Films that contain zinc: selection by electron affinity

Sought: a crystal, out of 9 films that contain zinc, whose electron affinity is within 0.04 eV of 4.25 eV. Method: LDA. Program: CP2K. One candidate per run. Lattice parameters and atomic positions come from an earlier relaxation with HSE06.

The band gap of each candidate, known from earlier calculations, is listed below.

```
candidate	crystal structure	film	band gap (eV)
Y2ZnNiO6(11-20)	R-3	5.4 Å	0.39
Mg2ZnCdO4(11-20)	P3m1	8.3 Å	1.36
ZnAlNO(100)	Pca2_1	11.0 Å	1.73
HgZnTe2(110)	I-42d	13.4 Å	0.88
Zn3HgS4(11-20)	P3m1	7.7 Å	1.81
Zn4CdTeSe4(010)	Imm2	4.1 Å	1.59
Zn2GaNO2(100)	Cmc2_1	14.4 Å	1.31
Zn2Cd3Te3S2(11-20)	R3m	8.5 Å	1.46
ZrZnN2(11-20)	P3m1	4.9 Å	1.65
```

Earlier results for films that contain zinc show that those with a larger band gap mostly have a smaller electron affinity. This guides the choice of candidates.

1. ZrZnN2(11-20) is taken first. Result: 2.88 eV.
2. The value is below the target. The next candidate, HgZnTe2(110), has a smaller band gap (0.88 eV) and gives 4.27 eV.

HgZnTe2(110) gives 4.27 eV and so meets the target.